This page records a search among 15 crystals of space group P6_3/mmc for an elastic constant C33 of 79 GPa (tolerance 10 GPa). Each candidate was calculated individually with PET-OMAD-S as implemented in UPET.

Earlier calculations provide the volume per atom for every candidate, as given in the following table.

| candidate | volume per atom (Å³) |
|---|---|
| SiGe3C2 | 12.76 |
| ScAgO2 | 13.54 |
| Ta2Al3C4 | 11.03 |
| RbAuTe | 33.03 |
| Pb2Bi | 30.43 |
| Ba3AgN | 33.72 |
| NaNbO2 | 10.87 |
| GaInSe3 | 24.59 |
| KZnSb | 30.43 |
| Ti3Al | 16.13 |
| KZnAs | 25.80 |
| BaLiAs | 26.46 |
| KZnP | 23.73 |
| AlInS3 | 20.42 |
| MgGa2P2 | 19.02 |

Among crystals of space group P6_3/mmc, a larger volume per atom has in earlier results mostly gone together with a lower elastic constant C33, and the search makes use of this. Starting with Ba3AgN, the result is 54 GPa. To raise the result, a candidate with a smaller volume per atom is needed. RbAuTe, at 33.03 Å³, gives 28 GPa. The result for RbAuTe does not follow the expected trend and moves away from the target. The volume per atom is therefore only a partial guide, and further candidates are considered. The next candidate is Pb2Bi, selected for its smaller volume per atom of 30.43 Å³, since the previous value was too low. Its result is 86 GPa. The result falls within the tolerance, so this crystal is the one that was looked for, and the search ends after three runs.